Among 10 crystals that contain niobium, we want the one that reaches a maximum zone-centre phonon frequency without LO shift of 405.7 cm⁻¹, within 20.0 cm⁻¹. We compute the maximum zone-centre phonon frequency without LO shift with PET-OMAD-S in UPET 0.3.1, one crystal after another.

The table below collects the mean nearest-neighbour distance of each candidate, as earlier calculations give it.

| candidate | structure | mean nearest-neighbour distance (Å) |
|---|---|---|
| ZrTaNbN3 | Imm2 | 2.182 |
| RbNbS3 | Amm2 | 2.502 |
| TaNbB2 | P4/mmm | 2.288 |
| Hf2NbCN2 | I4mm | 2.215 |
| Ti3NbSi8 | Pmm2 | 2.493 |
| TaNbGa6 | C2/m | 2.668 |
| Nb3Rh | Pm-3n | 2.631 |
| TiTaNb2 | Pmmm | 2.813 |
| Nb2RuN3 | P-62m | 2.162 |
| TiTaNbRu3 | Amm2 | 2.664 |

For crystals that contain niobium, earlier results tell us something useful: when the mean nearest-neighbour distance is larger, the maximum zone-centre phonon frequency without LO shift is mostly lower. So we let the mean nearest-neighbour distance steer the search.

We start with ZrTaNbN3, and its maximum zone-centre phonon frequency without LO shift comes out at 610.7 cm⁻¹. The result is above the target, so we go for a larger mean nearest-neighbour distance. With RbNbS3, at 2.502 Å, we get 405.7 cm⁻¹. This crystal meets 405.7 cm⁻¹, and we need to look no further.